## Matching a target band gap within crystals that contain lead

Which of 9 crystals that contain lead has a band gap of 0.862 eV, within 0.040 eV? Runs with r2SCAN in GPAW 26.7.0 test one candidate at a time. Earlier calculations give the formation energy of each candidate. The table lists them.

```
candidate     structure  formation energy (eV/atom)
GeSn4PbSe6         C2/m                     −0.3961
Cd2Pb2TeSeS2       Amm2                     −0.5483
Zn3Pb3Te5S         P3m1                     −0.4249
KPb2Br5          I4/mcm                     −1.4324
Pb6Te3Se2S         C2/m                     −0.5755
GePbC2            P-4m2                      0.9300
Nb3Pb             Pm-3n                      0.0022
In3Ru2Pb           Pmna                     −0.0204
GeSnPbC            P3m1                      0.7679
```

Among crystals that contain lead, a higher formation energy mostly goes with a smaller band gap, according to earlier results. We use this to choose the next candidate.

Run 1 is for GePbC2. It gives 0.564 eV. Too low. So the next candidate has a lower formation energy. This is Nb3Pb, at 0.0022 eV/atom. Result: 0.000 eV. Nb3Pb moved the value away from the target, against the rule of thumb. The formation energy alone does not decide the result. The search continues. Since the value lies below the target, we turn to Pb6Te3Se2S, whose formation energy is lower at −0.5755 eV/atom. It gives 0.843 eV. It matches 0.862 eV within the tolerance. The search ends with this crystal.